# Finding the biaxial strain in the (0001) plane that gives K4HgP2 (R-3m) the wanted density

This part looks for the biaxial strain in the (0001) plane that gives K4HgP2 (R-3m) a density of 2.820 g/cm³, within 0.005 g/cm³. All runs use MACE-MPA-0 in MACE. The settings we can compute are limited to 0, +0.8, +1.6 and +2.4 %.

The starting point is +1.6 %, with a result of 2.750 g/cm³. The value so far is too low. Since stretching a crystal usually lowers its density, the next setting to try is 0 %, which gave 2.820 g/cm³. The run at 0 % gives 2.820 g/cm³, which meets the target. The search took two runs.